The task is to identify, among 11 crystals of space group I-4, one with a basal-plane lattice thermal conductivity at 300 K of 13 W/(m K) within 2 W/(m K). Calculations with PBEsol in VASP are carried out for one candidate at a time. Earlier calculations give the following values of the transverse speed of sound for the candidates.

\begin{tabular}{lr}
\hline
candidate & transverse speed of sound (km/s) \\
\hline
ZnAl2Se4 & 2.4 \\
AlNO4 & 3.2 \\
GaAsS4 & 2.1 \\
MgGa2GeN4 & 4.2 \\
Ga2HgS4 & 2.1 \\
LiSnBO4 & 3.1 \\
Hg2GeSnAs4 & 1.9 \\
Al4GaAs5 & 3.2 \\
Al2HgTe4 & 1.7 \\
SiGeO4 & 2.8 \\
ZnGa2S4 & 2.8 \\
\hline
\end{tabular}

Among crystals of space group I-4, earlier results indicate that a higher transverse speed of sound mostly goes with a higher basal-plane lattice thermal conductivity at 300 K. The selection of candidates is guided accordingly.

1. The search started from Hg2GeSnAs4, for which the calculated basal-plane lattice thermal conductivity at 300 K is 1 W/(m K).
2. As the value is too low, the search moved to a higher transverse speed of sound, taking ZnAl2Se4 (2.4 km/s). The outcome was 7 W/(m K).
3. Because the result is too low, a candidate with a higher transverse speed of sound followed, namely SiGeO4 with 2.8 km/s. The calculated value is 14 W/(m K).

This identifies the crystal sought, and no further candidates need to be examined.